Thickness of a film with (100) faces as a control on the mean nearest-neighbour distance of SiO2 (rutile)

At which thickness of a film with (100) faces does the mean nearest-neighbour distance of SiO2 (rutile) come to 1.7503 Å, within 0.0008 Å? We answer this with PBE calculations in VASP 6.6.1. Runs are available at 6.4, 8.5, 10.6 and 12.7 Å and at no other setting.

At 8.5 Å, the first calculation yields 1.7442 Å. The first value falls below the target, and a single run leaves the direction open. A run at 12.7 Å gives 1.7546 Å. Since the results at 8.5 Å and 12.7 Å bracket the target, the next run uses 10.6 Å, which lies between them, and yields 1.7504 Å. With this the search reaches 1.7503 Å within the tolerance and stops.